### Dependence of the volume per atom of ZrHf4CN4 (Imm2) on biaxial strain in the (001) plane

The biaxial strain in the (001) plane at which ZrHf4CN4 (Imm2) attains a volume per atom of 11.75 Å³, within 0.03 Å³, is sought through calculations with r2SCAN in VASP 6.6.1. Values exist only at -2.4, -1.6, -0.8 and 0 %, with no intermediate settings.

The search starts at -2.4 %, with 11.42 Å³.

The result is too low, and because stretching a crystal usually gives it more volume, the correction points toward -1.6 %. The run there gives 11.54 Å³.

A linear estimate places the target at about -0.20 %. The run at the nearest setting, 0 %, yields 11.80 Å³.

As -1.6 % and 0 % bracket the target, the intermediate setting -0.8 % is chosen, with 11.67 Å³.

Neither -0.8 % nor 0 %, adjacent among the available settings, gives a result within the tolerance of the target value, although the target of 11.75 Å³ lies between them. The best available is 0 %, at 11.80 Å³. The straight line joining the two results meets the target at about -0.31 %.